**Finding the share of Sr replaced by La that gives Sr3In (Fm-3m) a target mean nearest-neighbour distance**

Which share of Sr replaced by La gives Sr3In (Fm-3m) a mean nearest-neighbour distance of 3.5054 Å, to within 0.0100 Å? Runs with PET-MAD-S 1.6 in UPET settle the question. Only the settings 0, 33.3, 66.7 and 100 % are available for runs.

At 33.3 %, the first calculation yields 3.6097 Å.

This lies too high. To learn which way the value moves, a second run at 66.7 % follows, giving 3.5104 Å. The run at 66.7 % gives 3.5104 Å, close enough to 3.5054 Å. You stop here after two runs.